Selection of a crystal with a given formation energy from crystals of space group P4/mmm

This page records a search among 11 crystals of space group P4/mmm for a formation energy of -1.77 eV/atom, within 0.10 eV/atom. Each candidate is calculated in turn with r2SCAN in GPAW. For reference, mean nearest-neighbour distance is listed below for all candidates, taken from calculations made earlier.

```
candidate  mean nearest-neighbour distance (Å)
CsCu4As3                                  2.56
Al2CoRh                                   2.50
Na2IBr                                    3.11
Ca2TiSnO6                                 2.10
SrAl2PbO6                                 2.03
Ba2TiSnO6                                 2.18
NbAlPb2O6                                 2.09
CaGe2Sn                                   3.13
Sc5InN6                                   2.24
TiTa2Ru3                                  2.70
SrHfAl2O6                                 1.98
```

The candidates were chosen with the help of a trend seen in earlier results for crystals of space group P4/mmm: where the mean nearest-neighbour distance is larger, the formation energy is mostly higher as well. For SrHfAl2O6, the first candidate, a formation energy of -3.17 eV/atom is calculated. Too low a value is found, so the search moves to a larger mean nearest-neighbour distance. For Al2CoRh, with 2.50 Å, -0.84 eV/atom is obtained. Following a straight line through the last two results, a mean nearest-neighbour distance of about 2.29 Å should fit. Sc5InN6, with 2.24 Å, is the nearest remaining and gives -1.80 eV/atom. The target of -1.77 eV/atom is met within the tolerance, so this crystal is the one that was looked for.